**Dependence of the minimum direct gap of LiAlS2 (P3m1) on the thickness of a film with (11-20) faces**

For LiAlS2 (P3m1), the thickness of a film with (11-20) faces is varied until the calculated minimum direct gap equals 2.69 eV within 0.03 eV. All runs use PBEsol in GPAW 26.7.0. Calculations are available only at the settings 5.6, 7.5, 9.4 and 11.3 Å.

A first calculation at 11.3 Å gives a value of 2.38 eV. The result of the first run, made at an end of the range, is too low. Only settings on one side are left, and 9.4 Å comes next, giving 2.48 eV. Since the previous step was in the right direction but too short, the search goes further, to 7.5 Å, where the result is 2.71 eV. That result is within the tolerance, and the search is complete after three runs.